**Search over biaxial strain in its plane for a target minimum direct gap in Ga2SeS (single layer)**

The target is a minimum direct gap of 2.37 eV for Ga2SeS (single layer), with a tolerance of 0.01 eV. We vary the biaxial strain in its plane and compute each setting with LDA in FLEUR. We restrict the calculations to the settings -1, -0.5, 0, +0.5 and +1 %, since the setup admits no others.

We start at 0 % and obtain 2.40 eV. Too high. A single run gives no direction, so we add a run at +1 %, which yields 2.27 eV. We narrow the range between 0 % and +1 % with a run at +0.5 %. It yields 2.37 eV. The value falls within the tolerance. We stop the search.

Below we list the runs described so far, one row per run, in order of execution.

| strain (%) | minimum direct gap (eV) |
|---|---|
| 0 | 2.40 |
| 1 | 2.27 |
| 0.5 | 2.37 |